The aim of this experiment is to find the pressure at which CdTe (wurtzite) has a longitudinal speed of sound of 3.458 km/s, with a tolerance of 0.010 km/s. The runs use PBEsol in VASP 6.6.1. Within this protocol, a run can be made at each of 0, 1.5, 3 and 4.5 GPa, and at no setting outside this list.

The first run, at 0 GPa, gives 3.215 km/s. The starting setting was the most extreme one available, and the value it produced was too low. It follows that the answer must lie among the settings on one side only. The next step therefore takes 1.5 GPa, with the result 3.303 km/s. A straight line through the last two runs reaches the target at about 4.1 GPa. The nearest available setting is 4.5 GPa, which gives 3.455 km/s. That is within the tolerance, and no further run is needed.

Each run mentioned above appears once in the table below, in the order of execution.

\begin{tabular}{lr}
\hline
pressure (GPa) & longitudinal speed of sound (km/s) \\
\hline
0 & 3.215 \\
1.5 & 3.303 \\
4.5 & 3.455 \\
\hline
\end{tabular}